The aim here is a mean nearest-neighbour distance of 2.4120 Å for Al8Te2Se3S3 (Cm), accurate to 0.0010 Å, and the setting to vary is the biaxial strain in the (100) plane. All runs use r2SCAN+D3(BJ) in VASP. We should keep in mind that runs can only be made at the following settings: -2.25, -1.5, -0.75 and 0 %.

We begin at -2.25 % and obtain 2.4013 Å. The value so far is too low. Since stretching a crystal usually moves its atoms apart, the next setting should lie on the side this indicates, and so we take -0.75 %, which gives 2.4150 Å. The target lies between the results at -2.25 % and -0.75 %, so we try -1.5 %, which lies between them. It gives 2.4082 Å. Here the search ends without a match. The settings -1.5 % and -0.75 % are neighbours, and the target of 2.4120 Å falls between their results, but neither result lies within the tolerance. The closer of the two is -0.75 %, at 2.4150 Å. A straight line between the two results would reach the target at about -1.08 %.